**Screening point defects in crystals that contain zinc for a target maximum gap near the Fermi level**

Among 9 point defects in crystals that contain zinc, one with a maximum gap near the Fermi level of 1.58 eV, within 0.03 eV, is sought. Calculations use PBE in GPAW, one candidate per run.

The candidates and their distances to the site's neighbours, from earlier calculations:

```
candidate,crystal structure,defect,mean distance to neighbours (Å)
CaZn2As2,P-3m1,"Mg-doped, cell of 30 atoms",2.6222
Li2Zn2AsP,R3m,"S-doped, +1.2% biaxial strain in the (0001) plane, cell of 24 atoms",2.5887
ZnCdSeS,Pmm2,"12.5% Al, +2% biaxial strain in the (010) plane",2.3981
Zn2Cd2HgS5,R3m,"Te-doped, cell of 30 atoms",2.7015
KZnP,P6_3/mmc,"Ca-doped, −1% biaxial strain in the (0001) plane, cell of 24 atoms",3.3431
ZnCd3S4,P-43m,"Al-doped, cell of 32 atoms",2.3120
ZnSiH6,Imma,"O-doped, cell of 32 atoms",1.6308
ZnTe,wurtzite,"12.5% Ga, +1% biaxial strain in the (0001) plane",2.8022
Zn2TeSe,P3m1,"I-doped, cell of 36 atoms",2.9243
```

For point defects in crystals that contain zinc, earlier results link a larger distance to the site's neighbours to a smaller maximum gap near the Fermi level in most cases. This trend guides which candidate comes next. The search starts with Ca-doped KZnP: maximum gap near the Fermi level is 0.64 eV. The result is below target. Next is Al-doped ZnCd3S4, with a smaller distance to the site's neighbours of 2.3120 Å, giving 1.21 eV. A straight line through the last two results puts the target at a distance to the site's neighbours of about 1.6427 Å. Closest among those left is O-doped ZnSiH6 (1.6308 Å), which gives 1.58 eV. With this result inside the tolerance, this crystal is the answer. The search ends.